What biaxial strain in the (0001) plane brings the band gap of MgZnSe2 (P6_3mc) to a target value

Which biaxial strain in the (0001) plane brings the band gap of MgZnSe2 (P6_3mc) to 1.585 eV, give or take 0.020 eV? The calculations below, done with LDA in VASP, settle it. Settings other than 0, +1.2, +2.4 and +3.6 % could not be run, so only those values are covered.

At +2.4 %, the first calculation comes out at 1.314 eV.

To see which way to go from a value that is too low, a second run at 0 % is needed. It gives 1.589 eV.

That matches 1.585 eV within tolerance, so the search is done.